**Matching the change in volume per atom of AlNiCu (Imma) to a target by changing the pressure**

We search for the pressure that brings the change in volume per atom of AlNiCu (Imma) to -2.4 % ± 0.1 %. All runs use LDA in CP2K. The available settings are 1.5, 3, 4.5 and 6 GPa. No other settings can be run.

First run: 6 GPa, giving -3.1 %. The first run used a setting at one end of the range. Its result was too low. Only settings on one side remain, so the next run uses 3 GPa. It gives -1.6 %. A linear estimate from the last two runs puts the target near 4.6 GPa. We run at 4.5 GPa, the closest setting, and get -2.4 %. This lies within the tolerance. The search stops here, after three runs.